Finding the strain along [001] under uniaxial stress at which TiSiGe (F222) reaches a target density

We sought the strain along [001] under uniaxial stress at which the density of TiSiGe (F222) reaches 5.527 g/cm³, within 0.005 g/cm³, using PBE calculations in VASP. Runs can be carried out only at -3, -2, -1 and 0 %, with no intermediate settings.

A first calculation at 0 % gives a value of 5.428 g/cm³. With the current value too low, the choice of the next setting follows from the fact that stretching a crystal usually lowers its density. Accordingly, -2 % is calculated next and yields 5.494 g/cm³. A straight line through the last two runs reaches the target at about -3.0 %. The nearest available setting is -3 %, which gives 5.524 g/cm³. This value is within the tolerance, so the search ends after three runs.